Among 10 crystals that contain aluminium, I looked for one with a longitudinal speed of sound of 7.209 km/s (within 0.200 km/s), calculating the candidates one after another with MACE-MPA-0 in MACE 0.3.16.

The mean atomic mass is already known for every candidate and is listed below.

| candidate | structure | mean atomic mass (u) |
|---|---|---|
| AlNi3 | Cu3Au type | 50.77 |
| La3Al2FeO9 | P4/mmm | 44.70 |
| Sc3AlInN5 | R3m | 34.67 |
| Al2Pt9Ge | P4/mmm | 156.86 |
| AlGa3In4N8 | P3m1 | 50.47 |
| Sc2AlGaO6 | P-6m2 | 28.26 |
| SrZrAl2O6 | P4/mmm | 32.88 |
| AlCoGe | Imma | 52.85 |
| AlSbP2 | Cm | 52.67 |
| AlCuO2 | P6_3/mmc | 30.63 |

Since earlier results for crystals that contain aluminium show that a higher mean atomic mass mostly comes with a lower longitudinal speed of sound, that relation is used to decide which candidate to try. Starting with Sc2AlGaO6, the calculation gives 8.311 km/s. That is too high, so the next candidate should have a mean atomic mass that is higher: AlCoGe, with 52.85 u. It gives 5.464 km/s. Drawing a straight line through the two most recent results suggests a mean atomic mass near 37.78 u, so the next candidate is Sc3AlInN5, with 34.67 u, which yields 8.354 km/s. Following a linear estimate based on the last two results, a mean atomic mass near 41.87 u should hit the target. Among the candidates left, La3Al2FeO9 (44.70 u) is nearest and gives 7.186 km/s. Since this meets the target value 7.209 km/s, the search is finished.